## Finding the strain along [1-100] under uniaxial stress that gives YGaIn2O6 (R3) the wanted volume per atom

Task: find the strain along [1-100] under uniaxial stress at which the volume per atom of YGaIn2O6 (R3) reaches 12.74 Å³, within 0.01 Å³. We answer this with PBE calculations in the unnamed code. You can run the calculation at -2, -1, 0, +1 and +2 %, but at no other setting.

First we calculate at -1 %. This gives 12.67 Å³.

So far the result is too low. We use a known fact here: stretching a crystal usually gives it more volume. This points to +1 %, which gives 12.74 Å³. That meets the target of 12.74 Å³. No more runs are needed.